### Searching films that contain oxygen for one with the wanted ionisation energy

I looked for one of 12 films that contain oxygen with an ionisation energy of 10.556 eV within 0.200 eV, calculating the candidates one by one with HSE03 in the unnamed plane-wave code. I should mention that the crystal structures were relaxed beforehand with PBE, not with the method used here.

Earlier calculations already give us the band gap for every candidate, listed here:

```
candidate        crystal structure                    film  band gap (eV)
SrTiO3(100)                 I4/mcm                  11.1 Å            3.8
MgZn3O4(11-20)                R-3m                   6.1 Å            1.7
V2Tl4O7(10-10)               P-3m1                  15.8 Å            3.4
ZnAlInO4(11-20)                R3m                   4.9 Å            2.4
ScTaO4(010)                   C2/c                  16.2 Å            4.9
SrZn2CdO4(110)                   –  9 Å, Sr at the surface            0.9
Ba2MnO3(001)                  C2/c                  19.0 Å            1.7
CO2(101)                  P4_12_12                   9.9 Å            6.4
TiWO5(100)                  Pmn2_1                   7.6 Å            3.3
Sr2ZrSnO6(100)              P4/mbm                   5.8 Å            3.9
CaZn2CdO4(110)                   –  9 Å, Ca at the surface            1.4
TiNiO3(0001)                   R-3                   9.2 Å            3.4
```

Within films that contain oxygen, earlier results point to a higher ionisation energy for those with a larger band gap in most cases, so I used that as a guide. First up was ScTaO4(010), at 7.512 eV. Being below the target, this pointed towards a larger band gap, so I took CO2(101) next, with a band gap of 6.4 eV, and got 10.611 eV. So this is the crystal in question, and the search ended after two runs.